I want to find the pressure at which the volume per atom of Mg2Si (antifluorite) reaches 20.321 Å³, within 0.060 Å³, using PET-OMat-S calculations in UPET. The settings open to me are 0, 1, 2 and 3 GPa, and nothing else.

Starting at 1 GPa, I get 21.123 Å³. The current value is too high, and pressure lowers the volume per atom. That points me to 2 GPa, which came out at 20.666 Å³. The last two runs, joined by a straight line, point to about 2.8 GPa. The closest I can take is 3 GPa, which gives 20.337 Å³. Close enough to 20.321 Å³. Search done.

I list every run so far below, in the order in which it was made.

```
pressure (GPa)	volume per atom (Å³)
1	21.123
2	20.666
3	20.337
```